Density of states at the Fermi level across crystals that contain titanium: a screening study

This search covers 11 crystals that contain titanium, and the aim is a density of states at the Fermi level of 0.858 states/eV per atom within 0.040 states/eV per atom. Candidates are calculated one by one with LDA in CP2K. Known in advance, the mean atomic mass of the candidates is shown below.

```
candidate   structure  mean atomic mass (u)
Ti3Zn      Cu3Au type                    52
Ti3Ag      Cu3Au type                    63
Ti2TeSe3         P3m1                    77
Ti2S3O           Amm2                    35
TiSiS2           Pmm2                    35
TiSi2            Immm                    35
TiMoS4          P-6m2                    45
TiVPb2S6         Pmm2                    71
TiN         rock salt                    31
Ti3Hg      Cu3Au type                    86
Ti3Sn      Cu3Au type                    66
```

In earlier results for crystals that contain titanium, the density of states at the Fermi level is mostly higher where the mean atomic mass is higher. This is used to choose the next candidate.

A first calculation, for TiSi2, yields a density of states at the Fermi level of 0.445 states/eV per atom.

The value lies below the target, so the search turns to a higher mean atomic mass and takes Ti3Zn, at 52 u. This gives 0.872 states/eV per atom.

With this result, the crystal sought has been found.